## Finding the share of S replaced by Se that gives GaAg2BS4 (I-4) a chosen density

For GaAg2BS4 (I-4), we searched for the share of S replaced by Se at which the density equals 5.537 g/cm³ to within 0.060 g/cm³, using r2SCAN+D3(BJ) as implemented in the unnamed plane-wave code. Runs could be performed only at 0, 25, 50, 75 and 100 %.

At 25 %, the first calculation yields 5.121 g/cm³. Because the value is too low and one run gives no direction, we made a second run at 0 %. This yields 4.770 g/cm³.

Fitting a straight line to the last two points gives an estimate of about 55 %. The next run is at the nearest available setting, 50 %, and gives 5.398 g/cm³. The value approached the target without reaching it, so the next run is further along, at 75 %. This yields 5.694 g/cm³. No available setting meets the tolerance. The results for 50 % and 75 %, which are neighbours, bracket the target of 5.537 g/cm³, and of the two, 50 % comes closest with 5.398 g/cm³. Linear interpolation puts the target at about 62 %.